# Search over biaxial strain in the (10-10) plane for a target mean nearest-neighbour distance of Si5PbC6 (P3m1)

For Si5PbC6 (P3m1), the biaxial strain in the (10-10) plane is varied until the mean nearest-neighbour distance is within 0.0010 Å of 1.9438 Å. All runs use GFN1-xTB in tblite. No runs are provided outside the set -0.8, 0, +0.8 and +1.6 %.

The first run, at +0.8 %, gives 1.9523 Å. The current value is too high. Since stretching a crystal usually moves its atoms apart, the next setting is -0.8 %, which gives 1.9346 Å. A straight line through the last two runs reaches the target at about +0.03 %. The nearest available setting is 0 %, which gives 1.9439 Å. This is within the tolerance, and the search ends.